The task was to determine at which biaxial strain in the (001) plane WSiGe (Cmmm) has a volume per atom of 14.29 Å³ to within 0.06 Å³. I answered it with PBE runs in VASP. Calculations can be carried out at -2.4, -1.2, 0, +1.2 and +2.4 % and at no other setting.

The first run, at 0 %, gave 14.56 Å³. The last value was too high. Because stretching a crystal usually gives it more volume, I chose -2.4 % for the next run, and it gave 13.99 Å³. From a straight line through the last two runs I expected the target near -1.1 %. The run at -1.2 %, the nearest setting, gave 14.27 Å³. The result lies within the tolerance of the target, so no further runs are needed.